## Searching crystals that contain bromine for a given formation energy

Here we have 15 crystals that contain bromine, and we want the one whose formation energy is −0.55 eV/atom, within 0.10 eV/atom. We'll compute formation energy candidate by candidate with rVV10 in VASP 6.6.1.

Here is the volume per atom of each candidate, from earlier calculations:

<table>
<tr><th>candidate</th><th>volume per atom (Å³)</th></tr>
<tr><td>ZrPtSb2Br2 (Pm)</td><td>27.380</td></tr>
<tr><td>ThCaBr6 (Pmma)</td><td>29.720</td></tr>
<tr><td>CrGaS2Br2 (Pmm2)</td><td>23.185</td></tr>
<tr><td>VMoBr6 (P-31m)</td><td>28.125</td></tr>
<tr><td>Mn2PBr (P3m1)</td><td>22.418</td></tr>
<tr><td>SrPbPBr (Pmm2)</td><td>41.303</td></tr>
<tr><td>OsBrN (P-6m2)</td><td>15.475</td></tr>
<tr><td>TcBrN (P-6m2)</td><td>14.898</td></tr>
<tr><td>CoSBr (Pmmn)</td><td>20.080</td></tr>
<tr><td>LuSBr (Pmmn)</td><td>28.027</td></tr>
<tr><td>CaHfBr6 (Pmma)</td><td>27.725</td></tr>
<tr><td>SiH22C16Br6N2F2 (P-1)</td><td>11.684</td></tr>
<tr><td>PaBr3O (C2/m)</td><td>29.172</td></tr>
<tr><td>H3CBr (P2_1/c)</td><td>13.168</td></tr>
<tr><td>WBrN (P-6m2)</td><td>15.538</td></tr>
</table>

So to pick the next candidate, we lean on what earlier results show for crystals that contain bromine: those with a larger volume per atom mostly have a lower formation energy.

Starting with TcBrN, the result is 0.37 eV/atom.

Too high. Next is Mn2PBr, whose volume per atom is larger at 22.418 Å³, and it gives −0.19 eV/atom.

The linear estimate from the last two results says volume per atom should be about 27.252 Å³. We take ZrPtSb2Br2, with 27.380 Å³, the closest left, and get −0.64 eV/atom.

That's within the tolerance of the target, so we have found our crystal.